For GaAlN2 (P4/mmm), we seek the strain along [001] under uniaxial stress at which the minimum direct gap equals 2.11 eV within 0.01 eV, using MS2 calculations in GPAW. Structural relaxation was done beforehand, with PBE. For reference, the available settings are -3, -2, -1 and 0 %, and no others.

At 0 %, the first calculation yields 2.18 eV. A value above the target at the outermost setting leaves settings on one side only. The next, -1 %, yields 2.13 eV. Continuing in the same direction, the next run is at -3 %, with a result of 2.00 eV. Between -3 % and -1 % the value passes the target, so -2 % is tried next and gives 2.07 eV. No setting meets the target of 2.11 eV. The neighbouring settings -2 % and -1 % give results on either side of it, and both fall outside the tolerance. Of these, -1 % comes closest at 2.13 eV. Interpolating linearly, the target would be reached at about -1.3 %.